One candidate at a time, the heat capacity at 300 K of 14 crystals that contain cadmium is calculated with PET-OMAD-S in UPET until one lies within 0.20 J/(K·mol of atoms) of 25.69 J/(K·mol of atoms).

For each candidate, the mean nearest-neighbour distance is already known from earlier calculations:

| candidate | structure | mean nearest-neighbour distance (Å) |
|---|---|---|
| Ca3Tl2Cd | P-3m1 | 3.2735 |
| BeCdTeSe | Pmm2 | 2.4218 |
| Cd4Te3Se | P-43m | 2.7186 |
| CdAu3 | Cu3Au type | 2.9116 |
| Cd2SeS | P3m1 | 2.5526 |
| ZnCd2Te3 | I-4m2 | 2.7295 |
| SrCd2Si2 | I4/mmm | 2.6994 |
| Cd2SnS3 | P-3m1 | 2.7376 |
| Zn2CdO3 | I-4m2 | 2.0105 |
| CaCdC2O6 | R-3 | 1.4975 |
| CdGeN2 | R3m | 1.9221 |
| Ga2CdS4 | I-4 | 2.3192 |
| MgCdO2 | P4/mmm | 2.2575 |
| CdPb3F8 | Pm-3m | 2.4234 |

The choice draws on earlier results for crystals that contain cadmium: those with a larger mean nearest-neighbour distance mostly show a higher heat capacity at 300 K. First in line is ZnCd2Te3, whose heat capacity at 300 K is 24.31 J/(K·mol of atoms). The value lies below the target, so the search turns to a larger mean nearest-neighbour distance and takes CdAu3, at 2.9116 Å. This gives 25.61 J/(K·mol of atoms). With this result, the crystal sought has been found.